# Finding the pressure that gives Cs4I3Br (Im-3m) a chosen lattice parameter a

The aim is to find the pressure that brings the lattice parameter a of Cs4I3Br (Im-3m) to 8.88 Å, to within 0.04 Å. Calculations use PBE in VASP. Runs can only be done at 0, 1.5, 3 and 6 GPa.

Starting at 6 GPa, the calculation yields 8.39 Å.
Next comes 3 GPa, chosen because pressure usually shortens the lattice parameters and the value so far is too low. This run gives 8.68 Å.
Linearly, the last two runs point to about 0.9 GPa. Running at 1.5 GPa, the nearest available, yields 8.89 Å.
The target of 8.88 Å is thus met within the tolerance after three runs.